# Screening refractive indices of crystals that contain tellurium

This entry looks for a refractive index of 1.97, to within 0.03, among 12 crystals that contain tellurium, calculating one candidate at a time with PBE in VASP 6.6.1. The table below collects the band gap of each candidate, known from previous calculations.

| candidate | structure | band gap (eV) |
|---|---|---|
| Mg2TeSe | P-4m2 | 1.94 |
| MgCdTe2 | P-4m2 | 1.37 |
| KNaTe | half-Heusler | 2.02 |
| KNa3Te2 | P-4m2 | 1.98 |
| LiTeH | Pmc2_1 | 2.10 |
| Y2Te2S | P-6m2 | 0.77 |
| Y2TeS2 | I4_1md | 1.86 |
| Li2SnTeO6 | R3 | 1.77 |
| Cs2Na2TeS | P2_1/m | 2.05 |
| Rb2TeBr6 | Fm-3m | 2.05 |
| MgTe | wurtzite | 2.37 |
| Cs2Na2TeS | P4mm | 2.04 |

Earlier results for crystals that contain tellurium show that those with a larger band gap mostly have a lower refractive index. This guides the choice among the candidates. For Cs2Na2TeS (P2_1/m), the first candidate, the calculated refractive index is 2.03. Too high. Next is LiTeH, which has a larger band gap (2.10 eV), giving 1.99. Found it. This crystal meets the tolerance after two runs.